The aim is to find the thickness of a film with (010) faces at which the net spin moment per atom of FeCoNi (Imm2) reaches 1.70 μB, within 0.01 μB. This is determined from PBE calculations in VASP. The crystal structures were relaxed with PBEsol before these calculations. No runs can be made at settings other than 3.5, 5.3, 7 and 8.8 Å.

Starting at 3.5 Å, the result is 1.79 μB. The first run used the setting at one end of the range. Its value was too high. Only settings on one side are left, so 5.3 Å is next. It gives 1.76 μB. The previous step did not go far enough, so 7 Å is tried next, with the result 1.70 μB. This is within the tolerance, and the search ends here.